The question is at which biaxial strain in the (0001) plane the volume per atom of BN (P-6m2) comes to 8.662 Å³, within 0.030 Å³. It was answered by calculations with rev-vdW-DF2 using VASP 6.6.1. No settings other than -1, 0, +1 and +2 % can be used in the calculations.

Initially, a value of 8.839 Å³ was obtained at 0 %. Because stretching a crystal usually gives it more volume, a value that is too high indicates on which side the next setting should lie. Accordingly, -1 % was tried, with a result of 8.660 Å³. This lies within the tolerance, and the search was ended after two runs. Between the runs, exactly 8.662 Å³ is reached by interpolation at about -0.99 %.